Using PBE+D3(BJ) in the unnamed plane-wave code, the defect formation energy was computed candidate by candidate to find, among 11 point defects in crystals that contain aluminium, one at 3.12 eV within 0.10 eV.

For each candidate, the maximum shift of a host atom had been obtained in earlier calculations. These values are shown below.

```
candidate	crystal structure	defect	max. shift of a host atom (Å)
Al2TeSe	R3m	Se-on-Te antisite, cell of 52 atoms	0.107
Al2SeS	P-6m2	S-on-Al antisite (next to 1 Al and 3 Se), cell of 72 atoms	0.559
Al2GaInN4	P-42m	In-on-Al antisite, cell of 32 atoms	0.217
Al4Se3S	P3m1	Al vacancy (site 2 of 4), cell of 31 atoms	1.249
AlCl3	C2/m	Li interstitial, +2.4% biaxial strain in the (001) plane, cell of 33 atoms	0.071
Al6Se5S	Cm	Al vacancy (site 6 of 6), cell of 35 atoms	1.196
NaAlTe2	Amm2	Al-on-Na antisite, cell of 36 atoms	0.115
AlB2PN2	Cm	P vacancy, cell of 35 atoms	0.602
AlInSe2	Cm	Se vacancy (site 1 of 6), cell of 35 atoms	0.621
Al3Ga5Se8	P3m1	Se vacancy (site 6 of 8), cell of 47 atoms	0.381
Al8Se7S	Cm	Li interstitial, cell of 33 atoms	0.159
```

Among point defects in crystals that contain aluminium, a larger maximum shift of a host atom had mostly gone with a higher defect formation energy in earlier results, and this was used to select the next candidate.

The calculation for the Se vacancy in Al3Ga5Se8, the first candidate, yielded 2.82 eV.

As the result was too low, the S-on-Al antisite in Al2SeS followed, with a larger maximum shift of a host atom of 0.559 Å. It gave 2.13 eV.

Against the expected tendency, the S-on-Al antisite in Al2SeS gave a value further from the target. The maximum shift of a host atom was therefore not the only factor, and the search went on. To raise the result, we selected the Se vacancy in AlInSe2, whose maximum shift of a host atom of 0.621 Å was larger, and obtained 3.25 eV.

To lower the result, we selected the P vacancy in AlB2PN2, whose maximum shift of a host atom of 0.602 Å was smaller, and obtained 3.08 eV.

This crystal was accordingly the one sought, and no further candidates were examined after four runs.